## Matching a wanted longitudinal speed of sound across crystals of space group Cm that contain sulfur

The question here is which of 8 crystals of space group Cm that contain sulfur has a longitudinal speed of sound of 3.5 km/s, within 0.1 km/s. The longitudinal speed of sound is calculated for one candidate at a time with PET-OMAD-S in UPET 0.3.1.

As a starting point, the workflow draws on earlier calculations of the volume per atom, listed here for every candidate.

| candidate | volume per atom (Å³) |
|---|---|
| ZnHg3Te2SeS | 28.86 |
| Ag2HgSnSe3S | 26.41 |
| Hg4TeSe2S | 29.25 |
| Li2Ga2Se3S | 22.01 |
| Li2Ga2SeS3 | 20.35 |
| Zn4TeSe2S | 22.87 |
| Mg3Zn2HgSe2S4 | 22.87 |
| Mg2Cd2Se3S | 26.24 |

In earlier results for crystals of space group Cm that contain sulfur, crystals whose volume per atom is larger mostly have a longitudinal speed of sound that is lower, which serves as a guide for the selection. The search starts with Hg4TeSe2S, and the calculation gives 2.9 km/s. Since the result lies below the target, a crystal with a smaller volume per atom is taken next: Mg2Cd2Se3S, at 26.24 Å³, which gives 4.0 km/s. With the last result too high, ZnHg3Te2SeS is chosen next for its larger volume per atom of 28.86 Å³. Its calculation gives 3.0 km/s. The result falls short of the target, so the search moves to Ag2HgSnSe3S, whose volume per atom of 26.41 Å³ is smaller. It gives 3.3 km/s. The search finishes without success after four runs. The computed values, read together with the selection rule, narrow the expected volume per atom to the range from 26.24 Å³ to 26.41 Å³, and no candidate that has not yet been run lies within it. The closest of the completed calculations was for Ag2HgSnSe3S, which gave 3.3 km/s.